Which of 9 crystals that contain silicon has a transverse speed of sound of 3.538 km/s, to within 0.100 km/s? Candidates are calculated one after another with PET-OMAD-S in UPET. For each candidate, the volume per atom is available from earlier work and appears in the table below.

| candidate | structure | volume per atom (Å³) |
|---|---|---|
| GaCuSiSe4 | I-4 | 22.581 |
| TiV2Si6 | C222 | 12.886 |
| ZrNiRuSi2 | I-4m2 | 14.299 |
| Zn2Si | antifluorite | 16.391 |
| ZrHfPd2Si4 | Pm | 15.825 |
| Si3Ge3N8 | P3 | 11.445 |
| MgSiAs2 | Pna2_1 | 23.478 |
| LiSiGe | R3m | 18.429 |
| AlAgSiTeSe3 | P1 | 25.253 |

The search is guided by earlier results for crystals that contain silicon: in these, a larger volume per atom is mostly accompanied by a lower transverse speed of sound.

1. ZrHfPd2Si4 is taken as the starting candidate, and its transverse speed of sound is found to be 2.289 km/s.
2. This lies below the target. With its smaller volume per atom of 11.445 Å³, Si3Ge3N8 is calculated next and gives 4.988 km/s.
3. A straight line through the last two results puts the target at a volume per atom of about 13.798 Å³. Among the remaining candidates, ZrNiRuSi2 comes nearest, with 14.299 Å³, and it gives 3.471 km/s.

This crystal therefore meets the target of 3.538 km/s within the tolerance and is the one sought.